Matching a Debye temperature specification within crystals of four elements

Question: which of 15 crystals of four elements has a Debye temperature of 328.71 K, within 20.00 K? The Debye temperature is calculated for one candidate at a time with PET-OMat-S in UPET 0.3.1.

For each candidate, the volume per atom is already known from earlier calculations:

```
candidate           volume per atom (Å³)
Al3GaP2N2 (Pm)                     15.19
Al2InB5N8 (I-4m2)                   8.29
IrRuW2O10 (Cm)                     13.51
Zr6HfRuN8 (P2/m)                   11.78
RbKLa2Te4 (C2/m)                   40.80
Zn4Be2Se3S3 (Cm)                   19.75
NaScNi4Si2 (P-6m2)                 15.32
Sr4In2PN (Amm2)                    30.65
Ti6FeTeS (P-6)                     15.96
LuAlNiRe (F-43m)                   15.94
ZnAg2SiSe4 (I-4)                   24.91
Al3GaSb2As2 (Fmm2)                 26.80
LiScTeS (Pmm2)                     22.72
Ga3InBBi5 (R3m)                    32.43
LaZnCo2Ni2 (Ama2)                  14.95
```

Earlier results for crystals of four elements show that those with a larger volume per atom mostly have a lower Debye temperature. This guides the choice of candidates. The first candidate is RbKLa2Te4, and its Debye temperature comes out as 164.49 K. Next, Ga3InBBi5, picked for its smaller volume per atom of 32.43 Å³ because the last value was too low. It returns 158.72 K. Ga3InBBi5 goes against the rule of thumb, showing that volume per atom does not fully determine the result. Further candidates follow. Next, ZnAg2SiSe4, picked for its smaller volume per atom of 24.91 Å³ because the last value was too low. It returns 209.69 K. Since the result falls short, Zn4Be2Se3S3 is chosen for its smaller volume per atom of 19.75 Å³. Result: 353.37 K. The next choice follows a straight line through the last two results, which reaches the target at a volume per atom near 20.64 Å³. Nearest remaining is LiScTeS (22.72 Å³), with 327.11 K. The crystal meets the requirement, so no further candidates are checked. Total: five runs.